**Finding the biaxial strain in the (0001) plane that gives NbMoCN (P3m1) its wanted density of states near the Fermi level**

Which biaxial strain in the (0001) plane gives NbMoCN (P3m1) a density of states near the Fermi level of 0.338 states/eV per atom, within 0.009 states/eV per atom, is the question here, and calculations with PBE in SIESTA 5.4.2 settle it. Runs are available at -2.4, -1.2, 0, +1.2 and +2.4 % and at no other settings.

At 0 %, the first calculation yields 0.317 states/eV per atom. This is too low, and a single run does not show which way to go, so a second run follows at −1.2 %. It gives 0.280 states/eV per atom. Drawing a straight line through the two latest results puts the target near +0.7 %. At +1.2 %, the closest setting on offer, the result is 0.361 states/eV per atom. The target of 0.338 states/eV per atom falls between the results for 0 % and +1.2 %, and no setting lies between these two. Neither result is within the tolerance. The best available choice is 0 %, with 0.317 states/eV per atom, while a straight line between the two results reaches the target at about +0.6 %.